**BaSnO3 (cubic perovskite): reaching a target linear thermal expansion coefficient at 300 K by varying the pressure**

The task is to find the pressure at which BaSnO3 (cubic perovskite) has a linear thermal expansion coefficient at 300 K of 4.80 ×10⁻⁶/K. A deviation of 0.30 ×10⁻⁶/K is allowed. Each run uses PBEsol in VASP 6.6.1. Only a fixed set of settings is available. These are 0, 5, 10 and 20 GPa.

We start at 10 GPa. The result is 6.50 ×10⁻⁶/K. The value is too high. To find the direction, we try 5 GPa. This gives 7.92 ×10⁻⁶/K.

A linear estimate from the last two runs points to about 16.0 GPa. We take the nearest setting, 20 GPa. The result is 4.76 ×10⁻⁶/K. This value is close enough to the target. No further runs are needed.